This search looked among 10 films with (010) faces for one with an ionisation energy of 6.5 eV, within 0.1 eV. Candidates were calculated one after another using LDA in SIESTA. Relaxed structures were taken from prior PBE calculations.

For each candidate, the band gap from earlier calculations is given here.

| candidate | crystal structure | film | band gap (eV) |
|---|---|---|---|
| Zn4SeS3(010) | Cm | 9.8 Å | 2.3 |
| AlGaInAs3(010) | Imm2 | 6.2 Å | 0.3 |
| Al2GaInN4(010) | Cm | 6.5 Å | 1.6 |
| Cd2HgTe2Se(010) | Imm2 | 6.9 Å | 1.2 |
| K2TaAgS4(010) | Fddd | 13.5 Å | 1.9 |
| Si7Ge(010) | Cmm2 | 9.5 Å, H-capped | 0.7 |
| Si3Ge(010) | Imm2 | 6.4 Å, H-capped | 0.8 |
| Y2O3(010) | Pbcn | 5.8 Å | 2.7 |
| ZrHfO4(010) | P2_1/m | 3.6 Å | 3.6 |
| TaNbO5(010) | P2_1/m | 3.9 Å | 2.6 |

Among films with (010) faces, a larger band gap mostly went with a higher ionisation energy in earlier results, and the search made use of this.

The first candidate was Y2O3(010), with an ionisation energy of 5.5 eV. The value fell short of the target, so the search moved to a larger band gap, taking ZrHfO4(010) (3.6 eV). It gave 6.4 eV. This was the crystal that had been looked for, and the search ended after two runs.